Among 11 crystals that contain zinc, one is sought whose maximum zone-centre phonon frequency without LO shift equals 191.3 cm⁻¹, to within 20.0 cm⁻¹. Candidates are calculated one after another with PET-OMAD-S, using UPET 0.3.1. Each candidate's mean atomic mass has been determined previously and is shown below.

| candidate | mean atomic mass (u) |
|---|---|
| SrMg2ZnIn (I4mm) | 63.3 |
| Zn3Hg3Se5S (P3m1) | 102.1 |
| ZnRe2 (I4/mmm) | 145.9 |
| Zn2CdSn3Se3S3 (P31m) | 77.7 |
| MgZn5Te6 (Pmm2) | 93.1 |
| ZnGeN2 (R-3m) | 41.5 |
| Mg2ZnO3 (P-3m1) | 27.0 |
| ZnAl7 (P4/mmm) | 31.8 |
| LuZn (CsCl type) | 120.2 |
| ZnCd3Te4 (P-4m2) | 114.1 |
| HfZnCu2S4 (I-4) | 62.4 |

Earlier results for crystals that contain zinc show that those with a higher mean atomic mass mostly have a lower maximum zone-centre phonon frequency without LO shift, and this tendency guides the choice of candidates. The first calculation concerns SrMg2ZnIn and yields a maximum zone-centre phonon frequency without LO shift of 228.8 cm⁻¹. Since the value exceeds the target, the search turns to a crystal with a higher mean atomic mass, namely Zn2CdSn3Se3S3 (77.7 u). The result is 292.8 cm⁻¹. The result for Zn2CdSn3Se3S3 moved away from the target, contrary to the rule of thumb, which shows that the mean atomic mass does not determine the outcome alone. The search continues nonetheless. Since the value exceeds the target, the search turns to a crystal with a higher mean atomic mass, namely Zn3Hg3Se5S (102.1 u). The result is 308.2 cm⁻¹. For Zn3Hg3Se5S, the result moved away from the target in spite of the rule of thumb. Evidently the mean atomic mass is not all that matters, and further candidates are considered. As the result is too high, LuZn is chosen next, its mean atomic mass of 120.2 u being higher. It produces 144.4 cm⁻¹. Joining the last two results by a straight line indicates a mean atomic mass of roughly 115.0 u for the target. The nearest remaining candidate is ZnCd3Te4 (114.1 u), which gives 178.2 cm⁻¹. The result matches the target of 191.3 cm⁻¹, so this crystal is the one sought, found after five runs.